Target: a maximum zone-centre phonon frequency without LO shift of 182.8 cm⁻¹ ± 0.6 cm⁻¹ for AlIn (P4/mmm). Setting varied: strain along [001] under uniaxial stress. Method: PBE, run in CP2K. Only the settings 0, +1.5, +3 and +4.5 % are available for runs.

Starting at 0 %, the result is 195.6 cm⁻¹.

The value from the first run, taken at an end of the range, is too high. This leaves the settings on one side only, and +1.5 % comes next, giving 195.3 cm⁻¹.

Right direction, too short a step. Going further, to +4.5 %, gives 183.1 cm⁻¹.

This matches the target of 182.8 cm⁻¹ within the tolerance, so the search ends after three runs.